## A search among crystals that contain tungsten for a chosen density

Which of 11 crystals that contain tungsten has a density of 12.2 g/cm³, within 0.3 g/cm³? We calculate the density with PBEsol in GPAW 26.7.0, one candidate at a time.

The following table lists the candidates together with their known mean atomic mass.

```
candidate,mean atomic mass (u)
CuW3 (Fm-3m),153.77
BaCdWMoO8 (I-4),54.79
WAs2 (C2/m),111.23
TiAlW2 (Heusler),110.63
Zr2W3N5 (P-6m2),80.40
RbW (CsCl type),134.65
ZrHfWC3 (P3m1),81.60
WMoSi4 (P2),65.36
TaW3Si8 (P2/m),79.76
WPb2 (P6_222),199.41
RuWCN (P-6m2),77.73
```

For crystals that contain tungsten, earlier results suggest that the density is mostly higher where the mean atomic mass is higher. We use this as a guide. Starting with ZrHfWC3, we obtain 11.7 g/cm³. The result lies below the target, so we pick TiAlW2, whose mean atomic mass of 110.63 u is higher. Its result is 12.0 g/cm³. The result is within the tolerance, so this is the crystal we were looking for.